PET-OMat-S calculations in UPET 0.3.1, one candidate at a time, seek a bulk modulus of 92.5 GPa (within 4.0 GPa) among 13 crystals that contain lithium.

For each candidate, the mean nearest-neighbour distance from earlier calculations is as follows.

```
candidate	structure	mean nearest-neighbour distance (Å)
Li4SiGeSe6	Cm	2.3885
Li18Si7Ge	P3m1	2.5310
LiIrS2	P-3m1	2.4696
LiMg4B3N6	Im-3m	1.6744
LiCu2H6	P321	1.7185
LiIn2AgTe4	I-4	2.7996
Li2FeCl4	Cmmm	2.5046
LiNbTeO6	R3	1.9455
LiInPtPb	F-43m	2.9599
Li2TaCo3O8	R-3m	1.9330
Li2WSnO6	R3	1.9670
LiFeAsO4	I-4	1.8152
Na3LiBr2Cl2	Cmm2	2.5771
```

In earlier results for crystals that contain lithium, the bulk modulus is mostly lower where the mean nearest-neighbour distance is larger. Candidates are chosen accordingly.

Starting with Li2FeCl4 gives 23.4 GPa.

Since the value is too low, the search moves to a smaller mean nearest-neighbour distance: LiCu2H6 (1.7185 Å), giving 59.6 GPa.

To bring the value up, LiMg4B3N6 with a smaller mean nearest-neighbour distance (1.6744 Å) is calculated next: 94.8 GPa.

The value falls inside the tolerance, so the search stops with this crystal.